Target mean nearest-neighbour distance in crystals of space group C2/m

Among 15 crystals of space group C2/m, one with a mean nearest-neighbour distance of 2.545 Å, within 0.020 Å, is sought. The mean nearest-neighbour distance is obtained with rev-vdW-DF2 in CP2K, one candidate per run.

The mean atomic mass is already known for every candidate and is listed below.

| candidate | mean atomic mass (u) |
|---|---|
| Hf2Ta3 | 179.97 |
| Hf2TaNb2C5 | 78.38 |
| Ti2Sn3S10 | 51.50 |
| SnSeS | 76.58 |
| Sc2Al2InN5 | 32.87 |
| CaCd2C3N6 | 32.08 |
| HfPtSe4 | 114.91 |
| As2S3 | 49.20 |
| WP2 | 81.93 |
| TiNbAl6 | 37.83 |
| ZrPtSe4 | 100.36 |
| ZrHfS4 | 66.33 |
| TiPtSe4 | 93.14 |
| YSc2Al2N5 | 30.28 |
| Ba2TaBiO6 | 76.06 |

Earlier results for crystals of space group C2/m show that those with a higher mean atomic mass mostly have a larger mean nearest-neighbour distance. This guides the choice of the next candidate.

The first candidate is HfPtSe4, with a mean nearest-neighbour distance of 2.593 Å. The value exceeds the target, so the search moves to a lower mean atomic mass. ZrPtSe4, at 100.36 u, gives 2.602 Å. For ZrPtSe4, the result departs from the rule of thumb and moves away from the target. Factors besides mean atomic mass play a role here. The search proceeds. Since the value is above the target, a crystal with a lower mean atomic mass is chosen next. This is TiPtSe4 (93.14 u), which gives 2.562 Å. The value falls inside the tolerance. This is the crystal the search was for.